### Matching a target elastic constant C11 within crystals that contain copper

Looking among 13 crystals that contain copper for an elastic constant C11 of 111.7 GPa within 6.0 GPa. Elastic constant C11 is calculated for one candidate at a time, with PET-OMat-S in UPET. Volume per atom for each candidate, from earlier calculations:

```
candidate    structure  volume per atom (Å³)
Cu3Au       Cu3Au type                 13.38
AlCuPt            P3m1                 14.34
TiAlCoCu          P4mm                 13.14
Li4CuAgBi2         R3m                 18.73
Co6Ni5Cu          P3m1                 10.86
Cu5Pd4Sn3         P3m1                 15.45
Cu2AgSb          P-6m2                 18.21
Cu3Se2            P4mm                 17.01
MgCd3Cu2O6        P31m                 14.40
CuPdGe4           R-3m                 18.03
AlCu2Ag          F-43m                 13.99
NiCuMo            P3m1                 13.04
Cu3Au3Sn2        P-6m2                 17.48
```

For crystals that contain copper, earlier results link a larger volume per atom mostly to a lower elastic constant C11, which guides the next choice.

CuPdGe4 first: 82.5 GPa.

The result is too low, so Cu3Se2 follows, its volume per atom smaller at 17.01 Å³. Result 112.1 GPa.

It is within tolerance, so this is the crystal sought.